Here we look for a strain along [0001] under uniaxial stress that brings the minimum direct gap of Al2O3 (R3m) to 4.15 eV. The tolerance is 0.01 eV. The runs use PBE+D4 in CP2K 2026.2. Keep the available settings in mind. They are -2.4, -1.2, 0, +1.2 and +2.4 %, and nothing in between.

Our first setting is -1.2 %. It gives 4.18 eV.

Too high. We do not yet know which way the setting should move. A second run at +1.2 % gives 4.14 eV.

That falls within the tolerance. We are done after two runs.